# Finding the pressure that gives Cs3LuBr3Cl3 (R3m) a chosen band gap

At which pressure does Cs3LuBr3Cl3 (R3m) reach a band gap of 4.437 eV, within 0.007 eV? We answer this with PBEsol calculations in GPAW 26.7.0. Only the settings 0, 0.5, 1 and 1.5 GPa are available for runs.

At 0 GPa, the first result is 4.352 eV.

Because the first run already sat at one end of the range and came out too low, the search can only move to one side. With 0.5 GPa, the result is 4.415 eV.

Still short of the target, though in the right direction, we continue to 1 GPa and get 4.441 eV.

This lies within the tolerance of the target, so the search ends after three runs.

The runs described above are listed below in the order they were made.

| pressure (GPa) | band gap (eV) |
|---|---|
| 0 | 4.352 |
| 0.5 | 4.415 |
| 1 | 4.441 |